### On the choice of biaxial strain in the (100) plane for a given volume per atom of ScAl3O6 (Cm)

At what biaxial strain in the (100) plane does ScAl3O6 (Cm) attain a volume per atom of 10.64 Å³, to within 0.02 Å³? Calculations with r2SCAN in VASP are used to answer this. Within this study, a crystal can be evaluated at 0, +1.2, +2.4 and +3.6 % only.

At +1.2 %, the initial calculation yields 10.41 Å³.

So far the value is too low. It is known that stretching a crystal usually gives it more volume. The search therefore moves to +3.6 %, and the result is 10.64 Å³. The result lies within the tolerance, so the search is concluded.